Search over pressure for a given Fermi velocity of CoPt (P4/mmm)

The runs below seek the pressure at which CoPt (P4/mmm) has a Fermi velocity of 3.985 ×10⁵ m/s, within 0.005 ×10⁵ m/s. All of them were carried out with PBE in GPAW. Structural relaxation was done in a separate, earlier step with PBEsol, and the values here were computed on the resulting structures. Because runs are possible only at 0, 1.5, 3, 4.5 and 6 GPa, any setting outside this list lies beyond what the data set can address.

The first run, at 0 GPa, gives 3.932 ×10⁵ m/s. The search began at one end of the settings, where the result turned out too low. Only one direction was left open after that, and the following run, at 3 GPa, gave 3.985 ×10⁵ m/s. As this lies within the tolerance of the target, the search ended at this point.